**Matching a target minimum direct gap within a set of crystals of four elements**

The search covers 12 crystals of four elements. Target: a minimum direct gap of 1.974 eV, within 0.100 eV. Each run is one PBE0@PBE calculation in GPAW 26.7.0 for one candidate. Geometry: relaxed with rev-vdW-DF2 before the calculations shown here.

We already have the mean atomic mass for all candidates. They are listed here.

\begin{tabular}{lrr}
\hline
candidate & structure & mean atomic mass (u) \\
\hline
AlB3As2N2 & Pmm2 & 29.7 \\
Mg2GeSnO4 & Cm & 38.0 \\
AlB5P2N4 & Cm & 16.6 \\
WMo2Se2S4 & P3m1 & 73.5 \\
Ge3SnSe3S & Pm & 75.7 \\
HgWTeO6 & P-42\_1m & 67.6 \\
GeSnBi4Te8 & C2/m & 146.3 \\
WSiBi2O8 & Pm & 63.2 \\
AlInTeSe & P3m1 & 87.1 \\
Mo2TeSe2S & P3m1 & 84.9 \\
PdPtSe2S2 & P-1 & 87.3 \\
WMoTe3Se & Pm & 123.6 \\
\hline
\end{tabular}

Earlier results for crystals of four elements give a useful rule. A higher mean atomic mass mostly comes with a smaller minimum direct gap. So the mean atomic mass guides the choice.

First candidate: PdPtSe2S2. Result: 2.260 eV. This is too high. So the next crystal should have a higher mean atomic mass. We take WMoTe3Se, with mean atomic mass 123.6 u. It gives 1.967 eV. That matches the target. The search stops here.